**Determination of the strain along [100] under uniaxial stress that sets the density of PdPt3Si2Ge2 (Pm)**

This search looks for the strain along [100] under uniaxial stress that gives PdPt3Si2Ge2 (Pm) a density of 11.981 g/cm³, allowing 0.004 g/cm³. All runs are done in UPET with PET-OMAD-S. The available settings are restricted to -1.6, -0.8, 0, +0.8 and +1.6 %.

The first run, at -0.8 %, gives 12.021 g/cm³. 0 % is chosen next because the value so far is too high and stretching a crystal usually lowers its density. It gives 12.000 g/cm³. A straight line through the two latest results gives about +0.72 %. The nearest setting that can be used is +0.8 %. It gives 11.979 g/cm³. With this result inside the tolerance of the target, the search is complete.

The following table records each run in the sequence in which it was performed.

| strain (%) | density (g/cm³) |
|---|---|
| -0.8 | 12.021 |
| 0 | 12.000 |
| 0.8 | 11.979 |